At which biaxial strain in the (111) plane does the volume per atom of CsCdF3 (cubic perovskite) come to 19.393 Å³, within 0.030 Å³? We answer this with PET-OMat-S calculations in UPET. The search is limited to the settings 0, +1, +2 and +3 %.

At +3 %, the first run yields 19.579 Å³.

The value so far is too high. We know that stretching a crystal usually gives it more volume. The next setting is therefore +2 %. It gives 19.373 Å³. This is within the tolerance. The search ends.